Matching a target electron affinity within films with (11-20) faces

To find a crystal among 12 films with (11-20) faces with an electron affinity of 3.6 eV to within 0.1 eV, sequential r2SCAN calculations were carried out in GPAW. Prior to these calculations, the structures were relaxed with PBE. The following table lists the candidates together with their band gap, taken from earlier calculations.

```
candidate           crystal structure                    film  band gap (eV)
AlN(11-20)                   wurtzite                   9.4 Å          3.534
BN(11-20)                    wurtzite                   7.7 Å          4.540
Cd2Si2BiAs3(11-20)                  –  8 Å, Bi at the surface          0.382
LiCuCl2(11-20)                   P3m1                   7.8 Å          2.763
LiGaAsI(11-20)                    R3m                   8.3 Å          1.654
Ge(11-20)                         R-3         7.5 Å, H-capped          1.240
CaCuP(11-20)                 P6_3/mmc                   4.0 Å          1.135
B2PN(11-20)                       R3m                   8.7 Å          0.558
ZnHgTeSe(11-20)                   R3m                   6.6 Å          1.466
LiGaS2(11-20)                     R3m                   9.0 Å          2.236
SiGe(11-20)                  wurtzite         7.9 Å, H-capped          1.972
Mg3TeSeS(11-20)                  P3m1                   6.4 Å          2.869
```

For films with (11-20) faces, earlier results indicated that the electron affinity was mostly smaller when the band gap was larger. The choice of candidates followed this trend.

1. First, 4.4 eV was obtained for B2PN(11-20).
2. As the result was too high, SiGe(11-20) followed, with a larger band gap of 1.972 eV. It gave 3.0 eV.
3. Drawing a straight line through the last two results gave an estimated band gap of about 1.366 eV. The closest remaining candidate was ZnHgTeSe(11-20), with 1.466 eV, which gave 4.1 eV.
4. The last two results, joined by a straight line, pointed to a band gap of about 1.696 eV. Among those left, LiGaAsI(11-20) was closest at 1.654 eV, and it gave 3.6 eV.

The search among crystals ended here, as this candidate matched the target within the tolerance.